Using PBE+D3(BJ) in GPAW, I searched for the biaxial strain in the (010) plane that gives HfTe5 (Cmcm) a density of 7.18 g/cm³, within 0.02 g/cm³. I could only run the calculations at -2, -1, 0, +1 and +2 %.

My first run is at +2 % and yields 6.89 g/cm³. The last result was too low. Since stretching a crystal usually lowers its density, the target lies toward 0 %, and that run gave 7.13 g/cm³. Still short of the target, though on the right track, I continue to -2 % and obtain 7.37 g/cm³. Since the target falls between the runs at -2 % and 0 %, I run next at -1 % in between and get 7.25 g/cm³. The closest result I obtained is 7.13 g/cm³, for 0 %. It is not within the tolerance of the target. The neighbouring settings -1 % and 0 % bracket 7.18 g/cm³, and a straight line between their results crosses it at about -0.4 %.